**Search among crystals that contain sulfur for a chosen band gap**

Among 8 crystals that contain sulfur, one is sought whose band gap lies within 0.10 eV of 0.66 eV. Candidates are calculated one after the other, using HLE16 in VASP 6.6.1. PBEsol was used for the preceding structure relaxation.

Known values of mean atomic mass for the candidates:

```
candidate        mean atomic mass (u)
Ge4SeS3 (Pm)                       58
Ag2SeC2SN2 (Pm)                    47
Ge4Te2SeS (Cm)                     82
Li2SeC2SN2 (Pm)                    22
Au2SeC2SN2 (Pm)                    70
Cu2SeC2SN2 (Pm)                    36
Ge8TeSe2S5 (Cm)                    64
Ge4TeSeS2 (Pm)                     70
```

Earlier results for crystals that contain sulfur show that a higher mean atomic mass mostly goes with a smaller band gap. This guides the choice of candidates. Ge4TeSeS2 is calculated first. It gives 0.19 eV. Too low. Ge8TeSe2S5 is chosen next for its lower mean atomic mass of 64 u. The result is 0.69 eV. That is close enough to 0.66 eV. This crystal is the one looked for.